### A search of crystals that contain caesium for a prescribed band gap

The aim is to identify, among 10 crystals that contain caesium, a crystal with a band gap within 0.20 eV of 2.94 eV. The band gap is obtained with PBE+D3(BJ) in GPAW for a single candidate at a time. The crystal structures had previously been relaxed with PBE, and these calculations were made on the relaxed structures. As a guide, the table below gives the mean atomic mass, which is known for every candidate:

| candidate | structure | mean atomic mass (u) |
|---|---|---|
| Cs2LiLaCl6 | P4/mmm | 62.44 |
| CsClO4 | F-43m | 38.73 |
| CsRb3ICl3 | Pm-3m | 77.82 |
| CsBiF6 | R-3 | 56.98 |
| CsHg4As3 | P4/mmm | 145.00 |
| Cs2PbCl6 | Fm-3m | 76.19 |
| Cs2InBiBr6 | Fm-3m | 106.90 |
| Cs2Sn2I3Cl3 | Pmmm | 99.03 |
| Cs2InBiBr5Cl | I4mm | 102.46 |
| Cs2InBiCl6 | Fm-3m | 80.23 |

Among crystals that contain caesium, a higher mean atomic mass has generally gone together with a smaller band gap in earlier results, and the search makes use of this. The first candidate is CsHg4As3, for which the band gap comes out as 0.00 eV. Being too low, this result points to a crystal with a lower mean atomic mass. The choice falls on Cs2Sn2I3Cl3 (99.03 u), which yields 0.32 eV. This is too low, so a crystal with a lower mean atomic mass is taken next: Cs2LiLaCl6, whose mean atomic mass is 62.44 u. It gives 3.02 eV. This value agrees with the target of 2.94 eV within the tolerance, so this crystal is the one sought.